This search looks among 11 crystals of space group P3m1 for a mean nearest-neighbour distance of 2.491 Å, within 0.020 Å, calculating one candidate at a time with MACE-MPA-0 in MACE. The mean atomic mass of each candidate is already known and is listed below.

```
candidate,mean atomic mass (u)
Co5Ru3,74.73
In6As3P2N,82.47
ZrSiGe2,66.14
GaCuO2,41.32
MgGePN,35.48
AlBAs2,46.91
HfTiCrN3,53.40
Co2Ir,103.36
ScGa2BN4,31.41
Al3NiCuRu,50.71
CrWN2,65.96
```

For crystals of space group P3m1, earlier results indicate that the mean nearest-neighbour distance is mostly larger where the mean atomic mass is higher, which informs the choice of candidate. The first candidate is MgGePN, with a mean nearest-neighbour distance of 2.035 Å. Since the result is too low, ZrSiGe2 is chosen for its higher mean atomic mass (66.14 u). It gives 2.484 Å. That value lies within the tolerance, and the search among crystals ends here after two runs.